**Selecting from crystals of two elements for a required band gap**

Among 14 crystals of two elements, we search for one whose band gap is 6.18 eV within 0.20 eV. The candidates are calculated one by one with RPBE+D3, using GPAW 26.7.0. Structural relaxation was done beforehand with PBEsol.

We start from the known mean atomic mass of each candidate, listed here.

```
candidate   structure  mean atomic mass (u)
BAs          wurtzite                 42.87
SiO2           P3_121                 20.03
AgCl         wurtzite                 71.66
Ga2O3            R-3c                 37.49
Al2O3            R-3c                 20.39
SiC            P6_3mc                 20.05
SnO2           P3_221                 50.24
BP           wurtzite                 20.89
InBi             Pmmn                161.90
MgSe         wurtzite                 51.64
SrIn2        P6_3/mmc                105.75
SbAs3              Pm                 86.63
SiO2            I-42d                 20.03
LiAu3      Cu3Au type                149.46
```

In crystals of two elements, as earlier results show, the band gap mostly decreases as the mean atomic mass becomes higher. This served as our guide in the search.

Our first candidate, Ga2O3, gives a band gap of 2.71 eV.

The last result falls short, so we go to SiO2 (P3_121), where the mean atomic mass is lower (20.03 u). The calculation gives 6.07 eV.

Since this crystal meets the target, we stop here.